Among 14 aluminium-doped crystals that contain oxygen, one with a substitution energy of -1.394 eV is sought. The tolerance is 0.100 eV. Candidates are calculated one after the other with PBEsol in the unnamed plane-wave code. Each candidate already has a calculated distance to the site's neighbours. The values are as follows.

| candidate | crystal structure | defect | mean distance to neighbours (Å) |
|---|---|---|---|
| La2MgGeO6 | R-3 | Al-doped, cell of 40 atoms | 1.904 |
| PbO2 | Pa-3 | Al-doped, cell of 48 atoms | 1.950 |
| MgZnGeSnO6 | R3 | Al-doped, cell of 40 atoms | 1.882 |
| MnNiHO3 | Cmc2_1 | Al-doped, cell of 24 atoms | 1.871 |
| GaInO3 | P6_3/mmc | Al-doped, cell of 40 atoms | 1.990 |
| MnSi2O5 | C2/c | Al-doped, cell of 32 atoms | 1.745 |
| CoPtO2 | R-3m | Al-doped, cell of 28 atoms | 1.920 |
| InCuO2 | R-3m | Al-doped, cell of 28 atoms | 1.948 |
| MgCo3O4 | P2/m | Al-doped, cell of 32 atoms | 1.926 |
| CaZnC2O6 | R-3 | Al-doped, cell of 40 atoms | 1.769 |
| ZnGa2O4 | spinel | Al-doped, cell of 28 atoms | 1.836 |
| CdSnO3 | R-3 | Al-doped, cell of 40 atoms | 2.048 |
| YGaO3 | Pnma | Al-doped, cell of 40 atoms | 1.931 |
| MgZn2O3 | I-4m2 | Al-doped, −2.4% biaxial strain in the (001) plane, cell of 30 atoms | 1.791 |

The candidates are aluminium-doped crystals that contain oxygen. For such aluminium-doped crystals that contain oxygen, earlier results link a larger distance to the site's neighbours with a lower substitution energy in most cases. The choice relies on this link.

1. The first candidate is Al-doped MgCo3O4. Its substitution energy comes out at -4.422 eV.
2. This lies below the target. The search moves to a smaller distance to the site's neighbours. The candidate is Al-doped CaZnC2O6 (1.769 Å), and it gives 0.090 eV.
3. Drawn straight through the last two results, the line meets the target near 1.821 Å in distance to the site's neighbours. Al-doped ZnGa2O4 comes nearest of the rest, at 1.836 Å. The value is -1.419 eV.

It matches the target of -1.394 eV. The search stops after three runs.